### Setting the density of RuB4 (Pnnm) by strain along [100] under uniaxial stress

At what strain along [100] under uniaxial stress does the density of RuB4 (Pnnm) reach 5.76 g/cm³, within 0.01 g/cm³? Calculations with PBE in VASP answer this. The available settings are -2.4, -1.2, 0, +1.2 and +2.4 %. No others can be computed.

A first calculation at −2.4 % gives 5.86 g/cm³.

Current value: too high. Because stretching a crystal usually lowers its density, we move to −1.2 %. Result: 5.84 g/cm³.

A linear estimate from the last two points gives about +3.6 %. We run the closest available setting, +2.4 %, and get 5.77 g/cm³.

This meets the target, 5.76 g/cm³, within the tolerance. The search took three runs.